Which of these 9 crystals of four elements has a formation energy of −0.46 eV/atom, within 0.06 eV/atom? We find out by calculating one candidate after another with PBE in Quantum ESPRESSO 7.5. Earlier calculations give the mean nearest-neighbour distance for each candidate, as follows.

| candidate | structure | mean nearest-neighbour distance (Å) |
|---|---|---|
| In2Cu2Se3S | C2 | 2.415 |
| NaLiTi4O6 | P-3m1 | 2.123 |
| MnFeC2O6 | R-3 | 1.475 |
| TaNb2CN2 | P-6m2 | 2.229 |
| SrLi3InTe4 | P-43m | 2.900 |
| FeCoNiPd | Pmmm | 2.568 |
| CdAgIrSn | P2_1 | 2.718 |
| WMoSi2Ge2 | Cmmm | 2.644 |
| FeNiSi2O6 | R-3 | 1.703 |

The choice is guided by earlier results for crystals of four elements, in which a larger mean nearest-neighbour distance mostly meant a higher formation energy. FeCoNiPd first. Its formation energy is −0.03 eV/atom. Too high. So next a crystal with a smaller mean nearest-neighbour distance: TaNb2CN2, whose mean nearest-neighbour distance is 2.229 Å. It gives −0.88 eV/atom. On a straight line through the last two points, the target needs a mean nearest-neighbour distance of roughly 2.397 Å. Nearest among those left: In2Cu2Se3S, at 2.415 Å. It gives −0.45 eV/atom. This is the crystal that was sought, with a value matching −0.46 eV/atom.